This search covers 14 crystals with the Heusler structure, and the aim is an elastic constant C44 of 62.27 GPa within 5.00 GPa. Candidates are calculated one by one with PBE in GPAW 26.7.0. Earlier calculations give the volume per atom of each candidate, as listed below.

```
candidate,volume per atom (Å³)
VAlFe2,11.69
NbAlFe2,12.96
Li2LaSn,21.80
LiTaRu2,14.30
LiZn2Au,15.13
CsRbAu2,39.67
CuAg2Sn,18.08
LiGa2Ag,16.72
Li2AlTl,18.26
Li2LaCd,23.40
Li2LaPb,22.66
V2RuW,14.12
TaWMo2,16.35
TaAlFe2,12.97
```

In earlier results for crystals with the Heusler structure, the elastic constant C44 is mostly lower where the volume per atom is larger. This is used to choose the next candidate.

1. First in line is LiGa2Ag, whose elastic constant C44 is 32.85 GPa.
2. With the result too low, NbAlFe2 is chosen for its smaller volume per atom of 12.96 Å³. It yields 128.54 GPa.
3. Drawing a straight line through the two latest results gives a volume per atom of about 15.56 Å³. Among the remaining crystals, LiZn2Au (15.13 Å³) is nearest, with a result of 61.57 GPa.

This crystal is the one the search was looking for, found after three runs.